**Tuning the density of ZnS (rock salt) by share of S replaced by Se**

I look for the share of S replaced by Se that gives ZnS (rock salt) a density of 5.855 g/cm³, within 0.070 g/cm³. Method: PBEsol, run in the unnamed code. The available settings are 0, 16.7, 50, 83.3 and 100 %, and nothing in between.

The first run, at 83.3 %, gives 6.340 g/cm³. Too high, direction unknown. I try 16.7 % and get 5.390 g/cm³. Drawing a straight line through the last two results, I expect the target at about 49 %. At 50 %, the nearest setting, the result is 5.879 g/cm³. That is within the tolerance, so I stop here.